The question here is at which share of Ga replaced by In the volume per atom of GaAs (zinc blende) reaches 24.87 Å³, within 0.30 Å³. Calculations with LDA in CP2K are used to answer it. Calculations are available only at the following settings: 0, 25, 50, 75 and 100 %.

The first run, at 100 %, gives 27.65 Å³. Starting at the limit of the range, the first run gave too high a value. The remaining settings all lie on one side of it. Of these, 75 % comes next. Its run gives 26.22 Å³. Following a straight line through the previous two results leads to about 51 %, so the next run is at 50 %. It gives 24.85 Å³. This is close enough to 24.87 Å³ to end the search, which took three runs in total.